### Minimum direct gap of MoTe2 (P6_3/mmc) as a function of biaxial strain in the (0001) plane

Search over biaxial strain in the (0001) plane for MoTe2 (P6_3/mmc). Goal: minimum direct gap = 1.135 eV within 0.009 eV. Runs: r2SCAN, GPAW. Input structures: relaxed with rev-vdW-DF2. Runs are available only at -0.75, 0, +0.75 and +1.5 %.

First run at 0 % gives 1.079 eV.

Too low. One run does not show the direction, so a second run at −0.75 %: 1.139 eV. That meets the tolerance. No further runs needed.